Using VASP at the PBEsol level, we search for the biaxial strain in the (001) plane that brings the density of K3CoF6 (Fm-3m) to 2.71 g/cm³ within 0.01 g/cm³. Within this study, simulations are restricted to 0, +1.5, +3 and +4.5 %.

A first calculation at 0 % returns 2.90 g/cm³. Because stretching a crystal usually lowers its density, a result that is too high points to +3 % as the next setting. This run gives 2.77 g/cm³. Linear estimation from the last two points suggests about +4.4 %, so +4.5 % is run next, yielding 2.71 g/cm³. Reaching 2.71 g/cm³ at +4.5 %, the calculation meets the target.